**Identifying a crystal with a target surface energy among films with (11-20) faces**

We sought, among 8 films with (11-20) faces, a crystal with a surface energy of 1.82 J/m² to within 0.06 J/m². Candidates were calculated one after another with PET-OMat-S using UPET. The mean nearest-neighbour distance of each candidate, known from earlier calculations, is listed in the following table.

| candidate | crystal structure | film | mean nearest-neighbour distance (Å) |
|---|---|---|---|
| Al4SbAsP2(11-20) | R3m | 4.1 Å | 2.37 |
| AlInSbAs(11-20) | R3m | 6.6 Å | 2.57 |
| GaInAsP(11-20) | R3m | 12.4 Å | 2.44 |
| Ni4PdPt2(11-20) | R3m | 5.3 Å | 2.47 |
| Al2In2CoAu(11-20) | R-3m | 8.4 Å | 2.51 |
| HfTaSi2(11-20) | R-3m | 3.7 Å | 2.50 |
| Co2NiMo2Si4(11-20) | P3m1 | 7.5 Å | 2.31 |
| TaN(11-20) | WC type | 5.9 Å | 2.11 |

The choice of candidates was guided by earlier results for films with (11-20) faces, in which a larger mean nearest-neighbour distance mostly goes with a lower surface energy.

We began with Al4SbAsP2(11-20), for which the surface energy is 0.53 J/m². Since the result is too low, TaN(11-20), whose mean nearest-neighbour distance is smaller at 2.11 Å, was calculated next, giving 2.56 J/m². Since the result is too high, Co2NiMo2Si4(11-20), whose mean nearest-neighbour distance is larger at 2.31 Å, was calculated next, giving 1.81 J/m². As this value matches the target within the tolerance, the search ends with this crystal, after three runs in total.